On the choice of pressure for a specified volume per atom in LiC (Immm)

For LiC (Immm), the pressure is sought at which the volume per atom equals 11.56 Å³ within a tolerance of 0.08 Å³. The calculations use r2SCAN in VASP 6.6.1. At settings other than 0, 2, 4 and 8 GPa, no runs could be done.

The first run, at 8 GPa, gives 10.02 Å³.

It is known that pressure lowers the volume per atom. With the current value too low, the search therefore moves to 4 GPa, where the result is 10.67 Å³.

By a linear estimate based on the last two runs, the target lies at about -1.5 GPa. The next run is therefore at 0 GPa, with the result 11.60 Å³.

With this value the tolerance is met, and the search is complete.